Runs with PET-MAD-S 1.6 in UPET 0.3.1 are used to find the strain along [010] under uniaxial stress at which GaIn2Te2Se (Immm) reaches a volume per atom of 26.557 Å³. A deviation of up to 0.050 Å³ is accepted. The runs are limited to -3, -1.5, 0, +1.5 and +3 %.

The search begins with a run at +3 %, which gives 27.618 Å³.
So far the result is too high. Since stretching a crystal usually gives it more volume, the next run uses +1.5 %. The result is 27.338 Å³.
A straight line through the two latest points suggests -2.7 %. Running at -3 %, as close as the settings allow, gives 26.578 Å³.
This falls within the tolerance of the target value, 26.557 Å³. The search ends after three runs.